The target was an electronic permittivity of 7.16, within 0.10, among 11 crystals that contain titanium. Each candidate was calculated separately with PBEsol in VASP. Earlier calculations had already given the minimum direct gap of every candidate. These values were as follows.

| candidate | structure | minimum direct gap (eV) |
|---|---|---|
| TiCoBi | half-Heusler | 1.6 |
| KLaTi2O6 | Fm-3m | 1.7 |
| Mg4TiSnO8 | P2/m | 2.8 |
| HfTi3O8 | Cmmm | 2.1 |
| TiO2 | Pbca | 2.3 |
| Zr2HfTiO8 | I-4 | 3.5 |
| ZrTi3O8 | I-42m | 2.5 |
| SrTi2PbO6 | Imm2 | 2.2 |
| TiSn3O8 | I-42m | 2.0 |
| TiSeS | I2_12_12_1 | 1.4 |
| ZrHf2TiO8 | P1 | 2.9 |

Earlier results for crystals that contain titanium had shown that those with a larger minimum direct gap mostly had a lower electronic permittivity. This guided the choice of candidates. TiCoBi was calculated first and gave 22.16. This was too high, so a crystal with a larger minimum direct gap came next: Zr2HfTiO8, with 3.5 eV. It gave 5.69. The result fell short of the target, and ZrHf2TiO8, whose minimum direct gap was 2.9 eV, was chosen for its smaller minimum direct gap. It gave 5.57. With ZrHf2TiO8, the result went the wrong way despite the rule of thumb, which showed that the minimum direct gap alone did not settle the matter. The search was continued. Since the value was below the target, the search moved to a smaller minimum direct gap with Mg4TiSnO8, at 2.8 eV, which gave 4.00. Contrary to the rule of thumb, Mg4TiSnO8 gave a result further from the target. The minimum direct gap evidently did not decide everything, and the search continued. A result that low called for a smaller minimum direct gap. The next candidate, TiO2, with a minimum direct gap of 2.3 eV, gave 7.15. The result matched the target of 7.16 within the tolerance, so this crystal was the one sought.